A search among crystals that contain tin for a chosen density of states near the Fermi level

Using r2SCAN+rVV10 in VASP, I calculated the density of states near the Fermi level for one candidate at a time, to find which of 10 crystals that contain tin reaches 0.449 states/eV per atom within 0.010 states/eV per atom. The calculations used crystal structures that had previously been relaxed with rev-vdW-DF2.

For all candidates the mean atomic mass was already available, as follows:

```json
[
  {"candidate": "MoSnTe3Se (P3m1)", "mean atomic mass (u)": 112.74},
  {"candidate": "ZrWSnSe6 (P3m1)", "mean atomic mass (u)": 96.40},
  {"candidate": "MnSnS3 (R3m)", "mean atomic mass (u)": 53.97},
  {"candidate": "ReSnSe2S2 (P3m1)", "mean atomic mass (u)": 87.83},
  {"candidate": "ReSnTe2S2 (P3m1)", "mean atomic mass (u)": 104.04},
  {"candidate": "ZrWSnS6 (P3m1)", "mean atomic mass (u)": 65.13},
  {"candidate": "Si3SnPbC3 (R3m)", "mean atomic mass (u)": 55.77},
  {"candidate": "Ta2Si3Sn2C3 (R3m)", "mean atomic mass (u)": 71.96},
  {"candidate": "ZrWSnTe6 (P3m1)", "mean atomic mass (u)": 128.82},
  {"candidate": "WSnTe2S2 (P3m1)", "mean atomic mass (u)": 103.64}
]
```

To choose the next candidate, I relied on earlier results for crystals that contain tin: those with a higher mean atomic mass mostly show a higher density of states near the Fermi level.

1. Starting with MoSnTe3Se, I obtained a density of states near the Fermi level of 0.350 states/eV per atom.
2. Since this falls short of the target, I turned to a crystal with a higher mean atomic mass, namely ZrWSnTe6 (128.82 u), and obtained 0.452 states/eV per atom.

The search can stop here, as this crystal matches the target value, 0.449 states/eV per atom.